### Determination of the biaxial strain in the (11-20) plane at which NiAs (NiAs type) attains a specified density

Calculations with PBEsol in the unnamed code are used to establish the biaxial strain in the (11-20) plane that gives NiAs (NiAs type) a density of 7.888 g/cm³, to within 0.010 g/cm³. Calculations are available only at the settings -1, 0, +1 and +2 %.

Starting at 0 %, the calculation yields 8.004 g/cm³. A value that is too high has been obtained up to this point. Given that stretching a crystal usually lowers its density, the next run is made at +1 %. The result is 7.941 g/cm³.

A linear estimate from the last two results places the target near +1.8 %. The closest setting available is +2 %, which yields 7.882 g/cm³. The tolerance is met, and no further runs are needed. In all, three runs were made.